This memo tracks a search through 10 crystals that contain vanadium for a density of states near the Fermi level of 0.59 states/eV per atom, within 0.02 states/eV per atom. Each candidate is run separately with PBEsol+SOC in VASP 6.6.1. The crystal structures had been relaxed beforehand with PBEsol.

We already have the mean atomic mass for all candidates, as shown in the table.

| candidate | mean atomic mass (u) |
|---|---|
| SrVNiAs2 (I-4m2) | 69 |
| Ti3VS6 (R-3) | 39 |
| VCo2 (Immm) | 56 |
| VRh3 (Cu3Au type) | 90 |
| CsVSb (P4/nmm) | 102 |
| VPd3 (I4/mmm) | 93 |
| VAu2 (Immm) | 148 |
| TiVC2 (R-3m) | 31 |
| VS2 (rutile) | 38 |
| VO2 (rutile) | 28 |

The choice is guided by earlier results for crystals that contain vanadium, where a higher mean atomic mass usually came with a higher density of states near the Fermi level.

First up is VCo2, with a density of states near the Fermi level of 1.43 states/eV per atom.

Too high. Next is VO2, whose mean atomic mass is lower at 28 u, and it gives 0.50 states/eV per atom.

From the last two runs, a linear estimate suggests a mean atomic mass near 31 u. TiVC2 is closest among the rest at 31 u, and it comes out at 0.41 states/eV per atom.

The result for TiVC2 goes the opposite way from what the rule of thumb suggests. Clearly more than mean atomic mass is at play here. We keep going. We fell short, so the next pick has a higher mean atomic mass. That is Ti3VS6, with 39 u, giving 0.58 states/eV per atom.

So this is the one, and the search ends here.